### Finding the biaxial strain in the (001) plane that gives NiRuGe2 (P2_1/m) a chosen in-plane stress

For NiRuGe2 (P2_1/m), we want the biaxial strain in the (001) plane that gives an in-plane stress of -6.870 GPa within 0.600 GPa. Calculations with PBEsol in Quantum ESPRESSO 7.5 settle this. The set of possible settings is limited to -2.4, -1.2, +1.2 and +2.4 %.

Starting at +2.4 %, we get 5.665 GPa. Our value is too high. It is known that more stretching needs more tensile stress. Following that, we try -1.2 % and obtain -3.060 GPa. A straight line through the last two runs reaches the target at about -2.8 %. The nearest available setting is -2.4 %, which gives -6.452 GPa. The run at -2.4 % gives -6.452 GPa, which meets the target of -6.870 GPa. This took three runs.